The aim here is to find the biaxial strain in the (0001) plane at which the volume per atom of Si4Ge5Sn (R3m) comes to 22.2 Å³, within 0.1 Å³. Each step is a MACE-MPA-0 calculation run in MACE. Calculations are available only at -3, -2, -1 and 0 %, so the answer has to be one of these settings.

Starting at 0 %, we find 23.1 Å³. Because stretching a crystal usually gives it more volume and the current value is too high, the search moves to -2 %. The result there is 22.5 Å³. A linear estimate based on the last two results gives about -3.0 %. The closest setting available is -3 %, and there the result is 22.2 Å³. The result is therefore acceptable and no further runs are needed.